This page records a search among 12 crystals of space group P4/nmm that contain arsenic for a maximum atomic spin moment of 1.93 μB (tolerance 0.10 μB). Each candidate was calculated individually with PBEsol as implemented in VASP. Values of the mean nearest-neighbour distance from earlier calculations are available for all candidates and are shown in the table.

```
candidate,mean nearest-neighbour distance (Å)
LaFeAsO,2.33
KMnAs,2.76
KCrAs,2.70
CsMnAs,2.81
CeMnAsO,2.34
MnFeAs,2.36
SmAsSe,2.85
LaCrAsO,2.39
CrWAsO,2.24
Mn2As,2.40
VMnAs,2.46
Co2As,2.26
```

Within crystals of space group P4/nmm that contain arsenic, the mean nearest-neighbour distance and the maximum atomic spin moment have mostly risen together in earlier results, those with a larger mean nearest-neighbour distance having a larger maximum atomic spin moment. The next candidate is chosen accordingly.

The first candidate is CsMnAs, whose maximum atomic spin moment comes out as 3.27 μB. The next candidate is KCrAs, selected for its smaller mean nearest-neighbour distance of 2.70 Å, since the previous value was too high. Its result is 1.88 μB. Since the value is within the tolerance, this crystal is identified as the one sought, and no further candidates need to be examined.